Goal: find the pressure that gives SnPbO3 (cubic perovskite) a band gap of 1.81 eV, to within 0.03 eV. Each run is an LDA calculation in Quantum ESPRESSO. We can only run the calculations at 0, 2.5, 5 and 7.5 GPa.

We start at 0 GPa. The result is 1.64 eV. After a first run at the end of the range that came out too low, only one direction is left. 2.5 GPa gives 1.82 eV. This lies within the tolerance of the target. The search took two runs.